We want to find, among 15 crystals that contain potassium, a crystal with a band gap of 1.010 eV, allowing 0.100 eV either way. The band gap is calculated for one candidate after another with PBE+D3(BJ) in GPAW. The geometry of each crystal comes from an earlier relaxation with PBE, a separate method. The table below gives the mean atomic mass of each candidate, which we know beforehand.

| candidate | structure | mean atomic mass (u) |
|---|---|---|
| KLaBr4 | R-3m | 83 |
| KSbO3 | R-3 | 42 |
| KHgSb | P-6m2 | 120 |
| K2Hg3Ge2Te8 | C2 | 123 |
| K2CdSiSe4 | I-4 | 67 |
| K2Hg3Ge2Se8 | C2 | 97 |
| K2SnCl6 | Fm-3m | 46 |
| KNa2S3 | Amm2 | 30 |
| KHg4As3 | P4/mmm | 133 |
| K2NaCl3 | P-3m1 | 35 |
| K3ZnHg2Sb3 | R32 | 105 |
| KAu4GeSn | Ima2 | 145 |
| K2Hg3Ge2S8 | C2 | 72 |
| KNa2Se3 | Amm2 | 54 |
| K4BeAsP | R3m | 39 |

Earlier results tell us something helpful about crystals that contain potassium: those with a higher mean atomic mass mostly have a smaller band gap. We let this guide the search.

Our first calculation is for K2CdSiSe4, with a result of 1.902 eV.

Too high. The next candidate should have a higher mean atomic mass, so we take KLaBr4, at 83 u, and get 3.249 eV.

Against our expectation, KLaBr4 gives a result further from the target. Clearly more than the mean atomic mass matters here, and we carry on. We are above the target, so we go to KAu4GeSn, whose mean atomic mass of 145 u is higher. This gives 0.000 eV.

A linear estimate from the last two results suggests a mean atomic mass of about 126 u. Among the crystals still left, K2Hg3Ge2Te8 is nearest, at 123 u. Its result is 0.705 eV.

From a linear estimate through the last two points, the target lay near a mean atomic mass of 113 u. The nearest candidate left was KHgSb, with 120 u. Its result was 0.000 eV.

This is a reminder that a rule of thumb can fail: KHgSb took us further from the target. The mean atomic mass is not the only factor, so we keep searching. To bring the value up toward the target, we try K2Hg3Ge2Se8, with a lower mean atomic mass of 97 u. The result is 1.053 eV.

This lies within the tolerance, so the search ends with this crystal.